## Finding the right mean nearest-neighbour distance among crystals with the Heusler structure

The goal was to find, among 11 crystals with the Heusler structure, a crystal with a mean nearest-neighbour distance of 3.41 Å, give or take 0.01 Å. Candidates were calculated one by one with optB88-vdW in SIESTA. The table gives the mean atomic mass of each candidate, known in advance.

| candidate | mean atomic mass (u) |
|---|---|
| Ni2PdSn | 85.63 |
| NbAlRu2 | 80.51 |
| CoNi2Sn | 73.76 |
| Al2CoIr | 76.28 |
| Al2PtIr | 110.32 |
| BeGaPt2 | 117.22 |
| Al2CuIr | 77.43 |
| NbAlW2 | 121.89 |
| RbKAu2 | 129.63 |
| BeAgPt2 | 126.76 |
| TiMnCo2 | 55.17 |

Among crystals with the Heusler structure, a higher mean atomic mass had mostly gone together with a larger mean nearest-neighbour distance in earlier results. The search made use of this.

The calculation for CoNi2Sn, the first candidate, gave 2.59 Å. The value was too low, pointing to a higher mean atomic mass. The next candidate, RbKAu2 with 129.63 u, gave 3.41 Å. This crystal met the target, and the search ended there.